Calculations with PBEsol in GPAW, one candidate at a time, should find which of 8 crystals of space group P-3m1 that contain iridium has a density of states near the Fermi level of 1.55 states/eV per atom within 0.03 states/eV per atom. The table below lists the mean nearest-neighbour distance of every candidate, taken from earlier calculations.

| candidate | mean nearest-neighbour distance (Å) |
|---|---|
| CoIr2Ru3 | 2.607 |
| CuIr | 2.586 |
| IrMo | 2.665 |
| K2IrF6 | 2.133 |
| IrRu | 2.628 |
| PdIr | 2.699 |
| Co2IrSi6 | 2.302 |
| RhIr | 2.684 |

To choose among the candidates, the search uses what earlier results show for crystals of space group P-3m1 that contain iridium, namely that a larger mean nearest-neighbour distance mostly comes with a higher density of states near the Fermi level.

1. A first calculation for K2IrF6 yields 0.75 states/eV per atom.
2. The result lies below the target. We therefore turn to CoIr2Ru3, whose mean nearest-neighbour distance of 2.607 Å is larger, and obtain 1.06 states/eV per atom.
3. A larger mean nearest-neighbour distance should raise the value, so we try PdIr (2.699 Å) and find 1.56 states/eV per atom.

So the search ends here, with the crystal it looks for.